There are 9 crystals with the zinc-blende structure to choose from, and the target is a lattice parameter a of 5.548 Å, within 0.020 Å. Each candidate gets its own MS2 calculation in GPAW. Known values of mean atomic mass for all candidates are collected below.

```
candidate  mean atomic mass (u)
SiGe                      50.36
AgS                       69.97
AlSb                      74.37
AgSe                      93.42
CsCl                      84.18
InAs                      94.87
GaSb                      95.74
CdS                       72.23
TiC                       29.94
```

Previous results offer a hint for crystals with the zinc-blende structure: where the mean atomic mass is higher, the lattice parameter a is mostly larger too. Starting with AgS, the calculation gives 5.656 Å. Too high, then. Next is SiGe, whose mean atomic mass of 50.36 u is lower, and it yields 5.552 Å. That meets the target: SiGe gives 5.552 Å, after two runs in all.